We seek the biaxial strain in the (0001) plane that brings the volume per atom of BP (wurtzite) to 11.748 Å³, within 0.030 Å³, using GFN1-xTB calculations in tblite. Given: calculations can be carried out at -1, 0, +1 and +2 % and at no intermediate or further setting.

The first run is at +1 % and gives 12.198 Å³.

The value is too high. Given that stretching a crystal usually gives it more volume, the appropriate next setting is 0 %. The run with 0 % gives 11.982 Å³.

A straight line through the last two runs reaches the target at about -1.1 %. The nearest available setting is -1 %, which gives 11.769 Å³.

That meets the target of 11.748 Å³ within the tolerance, so no further run is needed.